## Identifying a crystal with a chosen band gap among crystals of space group P2

Using PBEsol in SIESTA, we calculate the band gap of 15 crystals of space group P2 in sequence until one reaches 2.678 eV within 0.200 eV. The table lists the mean nearest-neighbour distance for every candidate, taken from previous calculations.

```
candidate,mean nearest-neighbour distance (Å)
ZnCdW2O8,1.895
HfTiMo2O8,1.985
ZrHf2TiO8,2.003
Hf2TiTaO8,1.996
SiGe2SnO8,1.845
YTaNbAlO8,1.933
ZrSiGeO6,1.709
InAu9Sn2,2.886
Li6SbAsO8,1.961
ZrHfSiO6,1.771
ZrTaNbSi6,2.593
Nb2GaInO8,1.942
HfSiSnO6,1.769
TaNbIn2O8,1.964
Hf2TiVO8,1.935
```

Earlier results for crystals of space group P2 show that a larger mean nearest-neighbour distance mostly goes with a smaller band gap, which guides the choice of candidates. The first candidate is HfSiSnO6, with a band gap of 3.310 eV. Too high: the next candidate needs a larger mean nearest-neighbour distance. ZnCdW2O8, at 1.895 Å, yields 2.856 eV. This is the crystal sought, and the search ends after two runs.